**Finding the biaxial strain in the (0001) plane that gives GaInAsP (R3m) a chosen in-plane stress**

At which biaxial strain in the (0001) plane does GaInAsP (R3m) reach an in-plane stress of 1.09 GPa, within 0.10 GPa? We determine this by GFN1-xTB calculations with tblite. In this protocol, the allowed settings are fixed to -1, -0.5, +0.5 and +1 %. Intermediate settings cannot be run.

The first run, at −0.5 %, gives −0.58 GPa. Known from physics: more stretching needs more tensile stress. With the current value too low, the search moves to +1 % and obtains 1.11 GPa.

The result is within the tolerance, which completes the search. In total we made two runs. By interpolation between the runs, the setting for exactly 1.09 GPa is about +0.982 %.